The goal is a lattice parameter c of 13.146 Å for KLiSn4Cl10 (I422), with a tolerance of 0.060 Å. We vary the pressure and calculate each case with SevenNet-l3i5 in SevenNet. Not every setting can be computed. The runs are limited to 0, 1.5, 3 and 4.5 GPa.

Our first run is at 3 GPa. It yields 13.378 Å. Here the result is too high. Since pressure usually shortens the lattice parameters, we can tell where to look rather than guess. The next run uses 4.5 GPa, and it yields 13.138 Å. The result lies within the tolerance, so no further runs are needed.